Finding the share of Ga replaced by Al at which GaP (zinc blende) reaches a target maximum zone-centre vibration frequency

Here the task is to find which share of Ga replaced by Al gives GaP (zinc blende) a maximum zone-centre vibration frequency of 346.6 cm⁻¹, within 4.0 cm⁻¹, and PBE calculations in VASP do the work. What we have to work with is a fixed set of settings, namely 0, 25, 50, 75 and 100 %.

First we try 25 %. That gives 417.4 cm⁻¹. That's above the target. Since one run can't tell us the direction, we add a run at 50 %, which gives 423.5 cm⁻¹.

That step went the wrong way, so the next run is at 0 % on the other side, giving 348.5 cm⁻¹. That is close enough, and with three runs made the search is finished.

To keep track of everything, the table below collects every run described above, in the order it was made.

| share replaced (%) | max. vibration at Γ (cm⁻¹) |
|---|---|
| 25 | 417.4 |
| 50 | 423.5 |
| 0 | 348.5 |